This section describes a search for the share of P replaced by Ge that brings the lattice parameter a of BP (R-3m) to 3.2282 Å, with a tolerance of 0.0005 Å. All runs use PBE in the unnamed plane-wave code. Calculations can be performed only at 0, 3.12, 6.25 and 12.5 %.

The first run is made at 12.5 % and gives 3.2501 Å.

The first run was made at the extreme setting of the range, and the value obtained there was too high. Only settings on one side remain, so 3.12 % is run next. It gives 3.2271 Å.

The target is enclosed by the runs at 3.12 % and 12.5 %. A setting between them, 6.25 %, is therefore chosen, and 3.2283 Å is obtained.

The target is thereby met within the tolerance, so no further runs are made.

All runs described above are listed in the table below in the order in which they were carried out.

| share replaced (%) | a (Å) |
|---|---|
| 12.5 | 3.2501 |
| 3.12 | 3.2271 |
| 6.25 | 3.2283 |